Our task is to find, among 10 crystals of 5 elements, a crystal with a shear modulus of 16.22 GPa, within 1.00 GPa. Each candidate gets its own SevenNet-0+D3(BJ) calculation in SevenNet.

From earlier calculations we already have the formation energy of each candidate, and we put them in a table.

\begin{tabular}{lrr}
\hline
candidate & structure & formation energy (eV/atom) \\
\hline
SrHfTaNbO8 & Cm & -3.0059 \\
Na2Sr6BiSbO12 & R-3 & -2.3944 \\
Na2AsPH8O10 & Pm & -1.5148 \\
Hf2Ti2Br3N4Cl & Pm & -1.7458 \\
K2BaMgP2O8 & P-3m1 & -2.7096 \\
Rb2BaMgP2O8 & P-3m1 & -2.6373 \\
Al2In4AsPN4 & Cm & -0.1864 \\
Hf2Ti2BrN4Cl3 & Pm & -1.8005 \\
CaHfTiPbO6 & Pm & -2.9186 \\
Bi4Sb4Te5SeS6 & Pm & -0.2798 \\
\hline
\end{tabular}

If we look at earlier results for crystals of 5 elements, a higher formation energy mostly comes with a lower shear modulus. We choose the next candidate with that in mind. First up is Hf2Ti2Br3N4Cl. It comes out at 24.75 GPa. Too high. We move to a higher formation energy and take Na2AsPH8O10, whose formation energy is −1.5148 eV/atom. It gives 15.91 GPa. That matches what we want, so this crystal is our answer.